# A worked search: longitudinal speed of sound across crystals that contain arsenic

In this example we search 10 crystals that contain arsenic for one with a longitudinal speed of sound of 5.0 km/s, within 0.1 km/s. Each candidate's longitudinal speed of sound is calculated in turn with SevenNet-l3i5 in SevenNet.

For every candidate we already know the mean atomic mass, as shown in the following table.

| candidate | mean atomic mass (u) |
|---|---|
| Al5AsP4 (Imm2) | 33.4 |
| AlIn5Sb2As4 (Pmm2) | 95.4 |
| MgSnAs2 (R3m) | 73.2 |
| CdSnAs2 (R-3m) | 95.2 |
| Li6SbAsO8 (P2) | 22.9 |
| GaIn3As2N2 (R3m) | 74.0 |
| Ru2SiAs (Heusler) | 76.3 |
| V4Fe4BiAs3 (P-43m) | 71.7 |
| AlIn5As4N2 (Pmm2) | 77.4 |
| Li6AsPO8 (P23) | 17.2 |

In earlier results for crystals that contain arsenic, the mean atomic mass and the longitudinal speed of sound mostly move in opposite directions, with a higher mean atomic mass going with a lower longitudinal speed of sound. This tells us which candidate to pick.

We start with AlIn5As4N2, whose longitudinal speed of sound comes out as 3.9 km/s.

Too low. Following the rule of thumb, we move to a lower mean atomic mass and try V4Fe4BiAs3 (71.7 u), which gives 5.0 km/s.

This lies within the tolerance, so we have found our crystal after two runs.